At which biaxial strain in the (0001) plane does the volume per atom of WMoSeS3 (P3m1) come to 18.73 Å³, within 0.05 Å³? Calculations with PET-OMat-S+D3(BJ), run in UPET 0.3.1, are used to answer this. Runs can be performed at the following settings only: -1.2, 0, +1.2 and +2.4 %.

At 0 %, the first result is 18.08 Å³. So far the result is too low. It is known that stretching a crystal usually gives it more volume. The next setting was therefore +2.4 %, which gave 18.75 Å³. The target of 18.73 Å³ is met within the tolerance. The search is complete after two runs.